# Worked example: searching single layers for a given electron affinity

Problem: which of 10 single layers has an electron affinity of 4.36 eV, within 0.07 eV? The electron affinity is calculated for one candidate at a time with PBE0@PBE in GPAW. The crystal structures used here had previously been relaxed with r2SCAN+D3(BJ).

From earlier calculations we already have the band gap for every candidate:

| candidate | band gap (eV) |
|---|---|
| AlCl3 | 7.9 |
| Bi3SbTe6 | 1.9 |
| InS | 3.3 |
| GaS | 4.0 |
| Hf2Se3S | 2.1 |
| AuBr | 3.7 |
| La2GeBr2 | 1.4 |
| Bi2Se3 | 2.0 |
| WMoS4 | 3.0 |
| BiSb3Te3Se3 | 1.6 |

Among single layers, earlier results show that the electron affinity is mostly smaller where the band gap is larger. This rule guides the search.

1. A first calculation on InS returns 3.90 eV.
2. As the value falls short of the target, the next candidate should have a smaller band gap. This is Hf2Se3S, at 2.1 eV, which gives 4.34 eV.

Here we have found the crystal in question, and no further run is needed.